# Dependence of the mean nearest-neighbour distance of Ti2V2WC5 (R3m) on biaxial strain in the (0001) plane

Calculations with VASP 6.6.1 at the PBE level are used to find the biaxial strain in the (0001) plane at which Ti2V2WC5 (R3m) has a mean nearest-neighbour distance of 2.1423 Å ± 0.0010 Å. The data set contains runs at 0, +0.8, +1.6 and +2.4 % and at no other settings.

At 0 %, the first calculation yields 2.1268 Å. The current value is too low. Since stretching a crystal usually moves its atoms apart, the next setting is +1.6 %, which gives 2.1426 Å. The result matches 2.1423 Å within the tolerance. The search ends after two runs.